Control of the lattice parameter c of TiAlW (P-6m2) by pressure

We sought the pressure at which the lattice parameter c of TiAlW (P-6m2) reaches 2.6771 Å, within 0.0020 Å, using PET-OMat-S calculations in UPET. The accessible settings are restricted to 0, 2.5, 5 and 7.5 GPa.

We started at 7.5 GPa and obtained 2.6490 Å. So far the result is too low. It is known that pressure usually shortens the lattice parameters. The search therefore moves to 5 GPa. There the value is 2.6634 Å. A straight line through the last two runs reaches the target at about 2.6 GPa. The nearest available setting is 2.5 GPa, which gave 2.6770 Å. This lies within the tolerance of the target value. No further runs are needed.